**A target minimum direct gap among crystals of space group Cmmm**

The aim is to find, among 8 crystals of space group Cmmm, a crystal whose minimum direct gap comes to 1.732 eV within 0.090 eV. The minimum direct gap of one candidate at a time is calculated with PBE+D3(BJ) in CP2K 2026.2. Earlier calculations supply the mean nearest-neighbour distance of the candidates, and the table below gathers these values.

```
candidate  mean nearest-neighbour distance (Å)
AuBiBr4                                   2.82
K2BiSbF12                                 2.08
SiGeO4                                    1.82
SnSiO4                                    1.85
AuBiCl4                                   2.69
SiSn3O8                                   1.92
AuBiF4                                    2.32
SnTeO4                                    2.12
```

In earlier results for crystals of space group Cmmm, a smaller minimum direct gap mostly appears together with a larger mean nearest-neighbour distance, and the search used this relation to decide which candidates to calculate.

The search starts with SiSn3O8, whose minimum direct gap comes out at 0.744 eV. To bring the value up, the search turns to SiGeO4, which has a smaller mean nearest-neighbour distance of 1.82 Å. Its result is 2.640 eV. A straight line through the last two results puts the target at a mean nearest-neighbour distance of about 1.87 Å. Of the candidates left, SnSiO4 comes closest, with 1.85 Å, and gives 1.699 eV. With this the search ended, since this crystal meets the target of 1.732 eV, after three runs in total.